# Finding the share of Si replaced by C that gives Si (I4/mmm) a chosen mean nearest-neighbour distance

For Si (I4/mmm), the question is which share of Si replaced by C brings the mean nearest-neighbour distance to 1.913 Å within 0.040 Å. Calculations with LDA in SIESTA were used to find out. Only a fixed set of settings was available for the calculations, namely 0, 25, 50, 75 and 100 %, so the answer has to be one of these.

Starting at 50 % gives a value of 1.741 Å.

Since this is too low and a single run gives no direction, a second run followed at 100 %, giving 1.520 Å.

A linear estimate from the last two runs puts the target at roughly 11 %, so the next run was at 0 %, the closest setting available. It gives 2.335 Å.

The results at 0 % and 50 % are on either side of the target, so 25 % was chosen next. This gives 1.916 Å.

Since this is within the tolerance, the search stopped at this point, having taken four runs.